At which biaxial strain in the (0001) plane does the strain normal to the plane of PbSbAsO6 (P312) reach -2.493 %, within 0.200 %? Calculations with PET-OMAD-S in UPET 0.3.1 answer this. The available runs use -2.4, -1.2, +1.2 and +2.4 %, and nothing lies in between.

A first run at -2.4 % returns 2.487 %. At this point the value is too high. The next run uses -1.2 %, because a crystal that is stretched in a plane usually gets thinner across it, and it gives 1.232 %. From a straight line through the last two points, the target lies at about +2.4 %. The nearest setting, +2.4 %, gives -2.492 %. This meets the target of -2.493 % within the tolerance, after three runs in total.

The next table sums up the runs in the order in which the text describes them.

```
strain (%)  normal strain (%)
-2.4                    2.487
-1.2                    1.232
2.4                    -2.492
```